Goal: the strain along [0001] under uniaxial stress where InP (wurtzite)'s band gap comes to 2.039 eV, within 0.020 eV. Calculations are done with PBE0@PBE in GPAW 26.7.0. Relaxation of the structures was done earlier, with PBEsol. We can run the calculation at 0, +1.2, +2.4 and +3.6 % only.

The calculation at +1.2 % comes first. It gives 1.932 eV. The result is too low. To find which way to go, the next run is at 0 %. It gives 2.036 eV. The value lies within the tolerance, so we stop.